**MoTeS (R3m): finding the pressure for a given lattice parameter c**

Problem: at which pressure does the lattice parameter c of MoTeS (R3m) reach 18.602 Å, to within 0.030 Å? This is answered by calculations with LDA in CP2K 2026.2. Calculations can only be run at the following settings: 0, 1, 2 and 4 GPa.

At 0 GPa the result is 19.009 Å. The value so far is too high. Since pressure usually shortens the lattice parameters, the next setting to try is 1 GPa, which gives 18.784 Å.

A linear estimate from the last two runs puts the target near 1.8 GPa. We take the closest setting, 2 GPa, and obtain 18.606 Å. That lies within the tolerance, and the search is complete after three runs.